We look for a crystal among 8 crystals of space group R-3 with a density of 4.0 g/cm³, to within 0.2 g/cm³. Each candidate is calculated separately, using r2SCAN in VASP.

For every candidate, the mean atomic mass is known beforehand and given below.

| candidate | mean atomic mass (u) |
|---|---|
| Sb | 122 |
| Mg2TiSiO6 | 22 |
| TaNb6N7 | 60 |
| MgCdC2S6 | 35 |
| BiSbO3 | 76 |
| La2MgSiO6 | 43 |
| La2GaInO6 | 56 |
| Al10CuMo | 36 |

Earlier results for crystals of space group R-3 show that those with a higher mean atomic mass mostly have a higher density. This guides which candidate to try next.

First up is Sb, with a result of 6.3 g/cm³. That is too high, so the next candidate has a lower mean atomic mass: BiSbO3, with 76 u. It gives 7.9 g/cm³. The result for BiSbO3 does not follow the rule of thumb and moves away from the target. We keep in mind that the mean atomic mass is not the only factor and go on. Since the value is too high, we pick Mg2TiSiO6, whose mean atomic mass is lower at 22 u. The calculation gives 3.9 g/cm³. This is the crystal the search was looking for.